Which pressure gives BaClF (P4/nmm) a lattice parameter c of 7.2275 Å, within 0.0050 Å? To find out, we ran r2SCAN calculations in VASP 6.6.1 at several settings. The calculations are restricted to the following settings: 0, 0.5, 1 and 2 GPa.

The first run, at 0.5 GPa, gives 7.2046 Å. With the value too low, the choice of the next setting follows from the fact that pressure usually shortens the lattice parameters. Accordingly, 0 GPa is tried next, and it yields 7.2289 Å. This is within the tolerance of the target, so the search ends here.